Searching films that contain germanium for a target ionisation energy

Among 11 films that contain germanium, we look for an ionisation energy of 5.27 eV, give or take 0.20 eV. The candidates are calculated one after another using HSE06@PBE in GPAW 26.7.0. Before these calculations, all structures had been relaxed with PBE.

For each candidate, the band gap is known from earlier calculations and appears below.

```
candidate          crystal structure             film  band gap (eV)
GeO2(001)                   P4_2/mnm            5.8 Å           3.95
Ge2SnTe3(010)                     Cm            4.3 Å           0.96
HfGeO4(100)                    I-4m2            5.8 Å           4.04
Si3GeO8(010)                    Cmmm            9.1 Å           4.03
RbKGeF6(11-20)                  P3m1            5.9 Å           7.66
SiGe4(100)                      C2/m  5.8 Å, H-capped           2.34
Li2WGeO6(11-20)                  R-3            7.6 Å           3.73
Si3Ge(001)                      C2/m  6.7 Å, H-capped           2.45
Na2ZnGeO4(010)                  C2/m            4.5 Å           2.50
KNaGeF6(110)                   F-43m           11.7 Å           7.58
GeSn2Te2Se(11-20)               P3m1            8.7 Å           1.07
```

In earlier results for films that contain germanium, band gap and ionisation energy mostly rise together: a larger band gap tends to mean a higher ionisation energy. First up is KNaGeF6(110). Its ionisation energy is 10.21 eV. Too high. We move to SiGe4(100), whose band gap is smaller at 2.34 eV, and get 5.40 eV. With this result within the tolerance, we have found our crystal after two runs in total.